Which of 15 crystals of space group I4/mcm that contain oxygen has a band gap of 1.89 eV, within 0.10 eV? We calculate the band gap one candidate at a time with PBEsol in VASP 6.6.1.

Earlier calculations give the formation energy of each candidate, listed below.

| candidate | formation energy (eV/atom) |
|---|---|
| ScAlO3 | -3.21 |
| CaMoO3 | -2.47 |
| SrPbO3 | -1.80 |
| SrZrO3 | -3.41 |
| ScInO3 | -2.04 |
| SrBiNO2 | -1.04 |
| Tl3SeO4F | -1.02 |
| SrNbO3 | -2.98 |
| ScGaO3 | -2.49 |
| LaScO3 | -3.59 |
| AlGaO3 | -2.12 |
| YAlO3 | -3.43 |
| PbTiO3 | -2.40 |
| CaMnO3 | -2.40 |
| SrTiO3 | -3.29 |

Earlier results for crystals of space group I4/mcm that contain oxygen show that those with a higher formation energy mostly have a smaller band gap, which guides our choice among them.

The first result, for LaScO3, is 3.21 eV. The value is above the target. The next candidate should have a higher formation energy. SrNbO3 has -2.98 eV/atom, and it gives 0.00 eV. The last two results point, on a straight line, to a formation energy of about -3.34 eV/atom. The nearest remaining crystal is SrTiO3, with -3.29 eV/atom, giving 1.92 eV. This crystal fits the search, and no further candidates need to be checked.